## Screening crystals that contain bismuth by formation energy

The task is to find which of 15 crystals that contain bismuth has a formation energy of −1.9748 eV/atom, within 0.1000 eV/atom. The formation energy is calculated for one candidate at a time with r2SCAN in VASP.

For each candidate, the mean nearest-neighbour distance is already available from earlier calculations. The values are as follows.

| candidate | structure | mean nearest-neighbour distance (Å) |
|---|---|---|
| In3Bi | Fm-3m | 3.339 |
| PdBi | P2_1/c | 2.865 |
| AlGa3Bi3P | Pmm2 | 2.623 |
| InBi2BrO4 | P4/mmm | 2.392 |
| BiOF | Fddd | 2.302 |
| In2Ni6BiSb | Pmm2 | 2.502 |
| Sc2AlBiO6 | R3 | 2.004 |
| AlBiAsP | P3m1 | 2.547 |
| CuAu2Bi | Heusler | 2.935 |
| La3In4BiO12 | Pm | 2.204 |
| In2BiP | P-4m2 | 2.686 |
| Cd3BiSbAs2 | P-6m2 | 2.711 |
| TaNb3Bi2As2 | Cm | 2.677 |
| Cu6BiPS8 | F-43m | 2.232 |
| RbMgBi | P4/nmm | 3.258 |

In earlier results for crystals that contain bismuth, the formation energy has mostly been higher where the mean nearest-neighbour distance is larger, so the mean nearest-neighbour distance serves as a guide for picking candidates. Our first calculation, for La3In4BiO12, gives a formation energy of −2.5249 eV/atom. The result is below the target. We move to a crystal with a larger mean nearest-neighbour distance, In2Ni6BiSb at 2.502 Å, and obtain −0.0211 eV/atom. Fitting a straight line to the last two results places the target at a mean nearest-neighbour distance of about 2.269 Å. BiOF, at 2.302 Å, is the closest of those left, and its result is −1.9352 eV/atom. Its result is within the tolerance, so the search stops here with this crystal as the answer.